Using SevenNet and SevenNet-0, the mean nearest-neighbour distance of 14 crystals that contain silicon is calculated candidate by candidate until one reaches 2.425 Å within 0.030 Å.

For every candidate, the mean atomic mass is known in advance:

```
candidate            mean atomic mass (u)
Zn3Ni4Si3 (Pm)                      51.52
NiSiGe (P4/mmm)                     53.14
LaCoSi (P4/nmm)                     75.31
CoNiSi (P3m1)                       48.57
La2NiSiO6 (P4/mmm)                  46.06
ZrSi3O8 (P-4m2)                     25.29
VMo3Si4Ge4 (Imm2)                   61.80
TiTaSiGe (Pm)                       82.38
SiSn7 (P3m1)                       107.38
Hf2TiSi3C6 (P31m)                   46.76
MgZnSiGeO6 (R3)                     28.64
Hf3Co4Ni2Si6 (F222)                 70.47
NbNiSi (P4/nmm)                     59.89
Si3Ge3N8 (Cc)                       29.59
```

Among crystals that contain silicon, earlier results show that the mean nearest-neighbour distance is mostly larger where the mean atomic mass is higher. This rule guides the search. A first calculation on VMo3Si4Ge4 returns 2.628 Å. To bring the result down, the search picks a crystal with a lower mean atomic mass: CoNiSi (48.57 u). It gives 2.324 Å. Next, a linear estimate gives a mean atomic mass of about 52.97 u, and NiSiGe, with 53.14 u, is the closest candidate left. It gives 2.409 Å. That result matches the target of 2.425 Å, and the search stops after three runs.